Tuning the mean nearest-neighbour distance of Ba2CuTeO6 (I4/mmm) by biaxial strain in the (110) plane

The target is a mean nearest-neighbour distance of 2.1219 Å for Ba2CuTeO6 (I4/mmm), with a tolerance of 0.0006 Å. The setting varied is the biaxial strain in the (110) plane. Each run uses PBEsol in GPAW. The set of possible settings was limited to 0, +1, +2 and +3 %.

Run one is at +2 %, with a result of 2.1274 Å.

The value is too high. A single run cannot show the trend, so we also run at +3 %. That gives 2.1220 Å.

The result is within the tolerance. No further runs are needed.